At which pressure does the volume per atom of LaTiSO2 (P4/mmm) reach 14.715 Å³, within 0.040 Å³? Calculations with PET-OMat-S in UPET answer this. Only the settings 0, 2, 4, 6 and 8 GPa are available for a run, and the search stays within them.

We start at 0 GPa and obtain 15.376 Å³.
So far the value is too high. We know that pressure lowers the volume per atom. This points to 4 GPa as the next setting, and it yields 14.936 Å³.
The last two runs, joined by a straight line, point to about 6.0 GPa. At 6 GPa, the nearest available setting, we find 14.740 Å³.
The result falls within the tolerance, which completes the search.